How we picked a crystal by its minimum direct gap from crystals of space group I4/mmm that contain oxygen

The question was which of 14 crystals of space group I4/mmm that contain oxygen had a minimum direct gap of 3.09 eV, within 0.10 eV. We calculated the minimum direct gap one candidate at a time, with WC in FLEUR. All the crystal structures had been relaxed beforehand with r2SCAN, and those were the structures the calculations used.

The table below gave the mean atomic mass of each candidate, known before the search started.

```
candidate	mean atomic mass (u)
Ca4Bi2O	84.9
Ba3Zr2O7	58.9
Bi2SeO2	105.8
Sr3Zr2O7	46.4
Ag4WO4	75.5
Sr2TiO4	41.0
Zr2TiO6	36.3
Zr2HfO6	50.8
Zr2Pb3O7	76.3
BaO2	56.4
CaO2	24.0
Ba2ZrO4	61.4
Ba3In2O6	67.1
Ca2SiO4	24.6
```

The choice was guided by earlier results for crystals of space group I4/mmm that contain oxygen, where those with a higher mean atomic mass mostly had a smaller minimum direct gap.

1. The search began with Ca4Bi2O, at 1.08 eV.
2. With the result below the target, we chose Sr3Zr2O7, which had a lower mean atomic mass at 46.4 u, and got 3.37 eV.
3. Joining the last two results with a straight line, we put the target at a mean atomic mass of roughly 51.1 u. We took Zr2HfO6, the closest one left at 50.8 u, and got 3.58 eV.
4. This time the rule of thumb failed. Zr2HfO6 took us further from the target, so the mean atomic mass was not all that counted. We kept going. Since the result was above the target, we moved to a higher mean atomic mass and took Ba2ZrO4 (61.4 u), which gave 3.19 eV.

That matched the target of 3.09 eV, and the search ended after four runs.